The question here is simple: which pressure gives AlGa3Sb4 (P3m1) a density of 5.14 g/cm³, to within 0.04 g/cm³? We answer it step by step with PBE calculations in GPAW 26.7.0. You cannot pick any setting you like, though. A run can be carried out at 0, 2, 4 and 6 GPa only.

Our first calculation is at 2 GPa. The result is 5.21 g/cm³.

So far the value is too high. Since pressure raises the density, the next setting to try is 0 GPa, which gives 5.01 g/cm³. Neither 0 GPa nor 2 GPa gives a result within the tolerance, even though the target of 5.14 g/cm³ lies between them and they are adjacent settings. The closest result is 5.21 g/cm³, from 2 GPa. If we join the two results with a straight line, the target is reached at about 1.3 GPa.